Exercise: which of 12 crystals that contain platinum has a mean nearest-neighbour distance of 2.32 Å, within 0.03 Å? The mean nearest-neighbour distance is calculated one candidate at a time with r2SCAN+rVV10 in VASP. Each candidate's mean atomic mass, known in advance, is given below.

| candidate | structure | mean atomic mass (u) |
|---|---|---|
| HfPtS4 | P3m1 | 83.6 |
| TaPtTe2S2 | P2/m | 115.9 |
| TiPt2S6 | P-31m | 70.0 |
| FePt | CsCl type | 125.5 |
| PdPt3S4 | Fmmm | 102.5 |
| LiAl2Pt | Heusler | 64.0 |
| TiCu4Pt | F-43m | 82.9 |
| PtRh | P4/mmm | 149.0 |
| PtSiSnC | R3m | 88.5 |
| VPt3 | Cu3Au type | 159.0 |
| Fe3Pt | Cu3Au type | 90.7 |
| PtIrO4 | P-3m1 | 75.2 |

Earlier results for crystals that contain platinum show that those with a higher mean atomic mass mostly have a larger mean nearest-neighbour distance. This guides the choice of the next candidate.

Start with VPt3. The result is 2.75 Å. This result is too high. A crystal with a lower mean atomic mass is tried next. That is PdPt3S4, with a mean atomic mass of 102.5 u. It gives 2.32 Å. This is the required crystal. The search took two runs.